The task is to find, among 10 crystals that contain gallium, a crystal with a band gap of 2.29 eV within 0.08 eV. We calculate one candidate after another with PBEsol, using VASP. Each candidate's formation energy is known from earlier calculations. The values are as follows.

\begin{tabular}{lrr}
\hline
candidate & structure & formation energy (eV/atom) \\
\hline
Ga4SbAsP2 & P-42m & -0.258 \\
Al2GaIn2SbAs4 & Cm & -0.244 \\
Ga4AsPN2 & P-42m & -0.208 \\
Li2Ga2Se3S & C2 & -0.922 \\
Sc2AlGaN4 & R3m & -1.384 \\
Al3Ga2InAs6 & P3m1 & -0.332 \\
Ga5In3N8 & Pm & -0.372 \\
Al4GaIn2BN8 & Cm & -0.792 \\
AlGa7As5N3 & Cm & -0.207 \\
Al4Ga2As5P & Cm & -0.400 \\
\hline
\end{tabular}

Among crystals that contain gallium, a higher formation energy mostly goes with a smaller band gap, according to earlier results. This guides which candidate I pick next. We begin the search with Ga5In3N8. Its band gap comes out as 0.76 eV. Since the last value is too low, the next candidate is Li2Ga2Se3S, with a lower formation energy of -0.922 eV/atom. We obtain 2.30 eV. That is close enough to 2.29 eV, and the search ends with this crystal.